This entry seeks, among 13 crystals that contain tungsten, one with a density of 7.5 g/cm³, within 0.4 g/cm³. The density is calculated for one candidate at a time with revPBE in SIESTA.

Each candidate's mean atomic mass, known beforehand, is given in the following table.

| candidate | mean atomic mass (u) |
|---|---|
| TiWCN (R3m) | 64.4 |
| Nb3W (P4/mmm) | 115.6 |
| NbRe2WP4 (Pmm2) | 96.6 |
| MgWO4 (P2/c) | 45.4 |
| WMoO6 (R-3m) | 47.0 |
| Li2TiWO6 (P4/m) | 34.2 |
| TaWO4 (Cmmm) | 71.5 |
| WC (WC type) | 97.9 |
| TaWC2 (P4/mmm) | 97.2 |
| NbW (CsCl type) | 138.4 |
| TiWO4 (Cmmm) | 49.3 |
| Li2HfWO6 (P4/m) | 47.2 |
| NiW3 (Cu3Au type) | 152.6 |

Within crystals that contain tungsten, earlier results link a higher mean atomic mass to a higher density in most cases, which guides the choice of candidates.

The first candidate is MgWO4, with a density of 6.5 g/cm³. The value is below the target. A candidate with a higher mean atomic mass, TiWO4 at 49.3 u, gives 7.3 g/cm³. The search ends here, since this crystal meets the target of 7.5 g/cm³.